The question is which biaxial strain in the (110) plane brings the band gap of GeC (zinc blende) to 1.55 eV, within 0.02 eV. Calculations with LDA in FLEUR MaX-R8.1 answer it. All crystal structures come from a prior relaxation with PBEsol. The available settings are limited to -2.25, -1.5, -0.75 and 0 %.

Starting at -1.5 %, the calculation gives 1.40 eV. The result falls short of the target, but one point does not fix the direction. Second run at -0.75 %: 1.50 eV. The value moved toward the target without reaching it, so the next run goes further, to 0 %. It gives 1.58 eV. Result: no suitable setting. The target, 1.55 eV, is bracketed by -0.75 % and 0 %, which are adjacent among the available settings. Neither is within tolerance. The nearest value, 1.58 eV, comes from 0 %. Interpolating linearly gives about -0.28 %.